Question: which of 12 crystals of space group P-6m2 has an elastic constant C12 of 35.3 GPa, within 5.0 GPa? The elastic constant C12 is calculated one candidate at a time with r2SCAN in the unnamed plane-wave code. Earlier calculations give the volume per atom of each candidate:

```
candidate	volume per atom (Å³)
TaNb2CN2	11.036
ZrTaN2	11.235
ZrHfN2	11.835
Mo2AsN	12.874
Mo2SbAs	17.836
HfNb3N4	10.870
W2SiB	12.992
Mo2AsP	15.246
LiIn2TlC2	18.348
HfTaNb2N4	10.851
NbMoSiC	13.327
ZrMo3N4	10.514
```

In earlier results for crystals of space group P-6m2, volume per atom and elastic constant C12 mostly move in opposite directions: a larger volume per atom goes with a lower elastic constant C12. The next candidate is chosen on that basis.

1. The first candidate is Mo2AsN. Its elastic constant C12 comes out as 133.8 GPa.
2. Too high, so a crystal with a larger volume per atom is next: Mo2SbAs (volume per atom 17.836 Å³). It gives 96.7 GPa.
3. To bring the value down, LiIn2TlC2 is chosen for its larger volume per atom (18.348 Å³). Result: 35.5 GPa.

That is within the tolerance around the target of 35.3 GPa, so this crystal is the answer. The search took three runs.